# Which of the crystals that contain germanium has the wanted band gap?

Among 12 crystals that contain germanium, we look for one with a band gap of 0.596 eV, within 0.100 eV. We calculate candidates one by one with PW91 in FLEUR MaX-R8.1. The calculations start from crystal structures that PBEsol has already relaxed. We already know the mean atomic mass of every candidate, as the table shows.

\begin{tabular}{lrr}
\hline
candidate & structure & mean atomic mass (u) \\
\hline
TaWSi3Ge & P4mm & 86.95 \\
Ge3Sn & Fm-3m & 84.15 \\
Ge3SnO8 & Immm & 38.72 \\
HfGeO4 & P-4m2 & 52.52 \\
Si3Ge & R3m & 39.22 \\
CoGe & zinc blende & 65.78 \\
Pd2Ir2Si3Ge & Pm & 94.27 \\
SiGeSn2O8 & Pmmm & 38.84 \\
SiGeO4 & Cmmm & 27.45 \\
Ca2HfGeO6 & P4/mmm & 42.73 \\
PtGe3Te2Se2 & C2/m & 103.26 \\
SiGe & zinc blende & 50.36 \\
\hline
\end{tabular}

Earlier results for crystals that contain germanium show that those with a higher mean atomic mass mostly have a smaller band gap. We use this to guide the choice. The first candidate is PtGe3Te2Se2. It gives 0.000 eV. Too low. A lower mean atomic mass should help, so we try TaWSi3Ge (86.95 u) and get 0.000 eV. We need a higher value, so we choose CoGe, with a lower mean atomic mass of 65.78 u. Its result is 0.000 eV. Since the value lies below the target, we move to a lower mean atomic mass and take SiGe, at 50.36 u. It yields 0.573 eV. The result lies within the tolerance of the target, which makes this the crystal we seek.